Using PBEsol+D3 in SIESTA, we will calculate the minimum direct gap of 14 crystals that contain boron one by one until we find one at 8.0 eV, allowing a deviation of 0.3 eV. Before we start, let's look at the mean nearest-neighbour distance of each candidate, as found in earlier calculations.

```
candidate    structure  mean nearest-neighbour distance (Å)
GaBAs2             R3m                               2.1802
BN         zinc blende                               1.5648
Al2BP3            P3m1                               2.1697
BaB2S4              Cc                               2.0425
BSbO4           P6_422                               1.5474
AlIn2BN4           I-4                               1.7842
Al3BN4           P-43m                               1.7340
Al3BAs4          P-43m                               2.2652
GaBP2             P3m1                               2.0810
MgB2I8           P-3m1                               2.3074
AlBN2            P-4m2                               1.6926
BPO4               I-4                               1.4837
SiBPN4              R3                               1.5029
BP         zinc blende                               1.9651
```

What do earlier results for crystals that contain boron tell us? Mostly, a larger mean nearest-neighbour distance goes together with a smaller minimum direct gap, and we will let this guide the choice. Starting with GaBP2, the calculation yields 1.1 eV. This is too low, so a crystal with a smaller mean nearest-neighbour distance is taken next: BPO4, with 1.4837 Å. It gives 8.0 eV. This is the crystal we were looking for, so the search is finished.